### The density of states near the Fermi level of CoBiS3 (P4mm) as a function of strain along [001] under uniaxial stress

At which strain along [001] under uniaxial stress does the density of states near the Fermi level of CoBiS3 (P4mm) reach 0.748 states/eV per atom, within 0.004 states/eV per atom? We answer this with LDA calculations in GPAW. The calculations can be set up for the following settings and no others: -2, -1, 0, +1 and +2 %.

At 0 %, the first calculation yields 0.769 states/eV per atom. Since the value is too high and the direction is unknown, we try +1 %. This gives 0.746 states/eV per atom. This meets the target of 0.748 states/eV per atom within the tolerance, and the search stops. Between the runs, the value of 0.748 states/eV per atom itself is reached at roughly +0.91 %.